Matching a wanted band gap among crystals of space group P31m that contain nitrogen

The search covers 10 crystals of space group P31m that contain nitrogen. The goal is a band gap of 1.3 eV, within 0.1 eV. One by one, candidates get a PBEsol calculation in the unnamed code.

One property is known from the start: the mean atomic mass. The table lists it for every candidate.

```json
[
  {"candidate": "In6As5N", "mean atomic mass (u)": 89.8},
  {"candidate": "Ga6PN5", "mean atomic mass (u)": 43.3},
  {"candidate": "B6P5N", "mean atomic mass (u)": 19.5},
  {"candidate": "GaIn5N6", "mean atomic mass (u)": 60.7},
  {"candidate": "In6PN5", "mean atomic mass (u)": 65.8},
  {"candidate": "Ga6P5N", "mean atomic mass (u)": 48.9},
  {"candidate": "AlGa5N6", "mean atomic mass (u)": 38.3},
  {"candidate": "Sc3Al3Ga5BN12", "mean atomic mass (u)": 31.0},
  {"candidate": "B6PN5", "mean atomic mass (u)": 13.8},
  {"candidate": "ScIn5N6", "mean atomic mass (u)": 58.6}
]
```

A rule of thumb guides the next pick. In earlier results for crystals of space group P31m that contain nitrogen, those with a higher mean atomic mass mostly have a smaller band gap.

The search begins with In6PN5. The calculation gives 0.0 eV. To bring the value up, we need a lower mean atomic mass. Ga6PN5 has 43.3 u and gives 1.3 eV. So the search has found its crystal. It took two runs.